Goal: find which of 12 point defects in crystals that contain platinum comes to a change in volume per atom of −2.438 %, within 0.200 %. I ran r2SCAN+rVV10 in VASP 6.6.1, one candidate after another. The distance to the site's neighbours of each candidate is already known from earlier calculations, and I list it in the table below.

```
candidate  crystal structure                      defect  mean distance to neighbours (Å)
VPtS4                  P-3m1  Fe-doped, cell of 24 atoms                             2.28
Pt2Se3S                 P3m1  Sb-doped, cell of 24 atoms                             2.65
PtSnSe4                P-3m1  Sb-doped, cell of 24 atoms                             2.76
PtS2               CdI2 type                    8.33% Sb                             2.61
In2Pt           antifluorite                    6.25% Ga                             2.67
GdPt2Sn             P6_3/mmc                    12.5% Al                             2.63
PtSn3Se8               P-3m1                    4.17% As                             2.69
FeCoNiPt                P2/m                      25% Zn                             2.62
Pt4Se7S                   Pm                    14.3% As                             2.50
PtTeSe                  P3m1  Br-doped, cell of 27 atoms                             2.76
PtTe                    R-3m  Au-doped, cell of 28 atoms                             2.73
PtTeS                   P3m1                      25% Sb                             2.68
```

I chose the next candidate using a trend from earlier results for point defects in crystals that contain platinum: where the distance to the site's neighbours is larger, the change in volume per atom is mostly larger as well.

First candidate: In2Pt with 6.25% Ga, with −1.392 %. That is too high, so next is a crystal with a smaller distance to the site's neighbours: FeCoNiPt with 25% Zn, with 2.62 Å. It gives 0.400 %. The result for FeCoNiPt with 25% Zn moved away from the target, against the rule of thumb, so distance to the site's neighbours is not all that counts. I continued the search. Since the result is above the target, I picked Pt4Se7S with 14.3% As, with a smaller distance to the site's neighbours of 2.50 Å. Its result is −5.130 %. Linear estimate: distance to the site's neighbours of about 2.56 Å. Nearest candidate left: PtS2 with 8.33% Sb (2.61 Å), result −2.504 %. This crystal is the match, and the search is finished after four runs.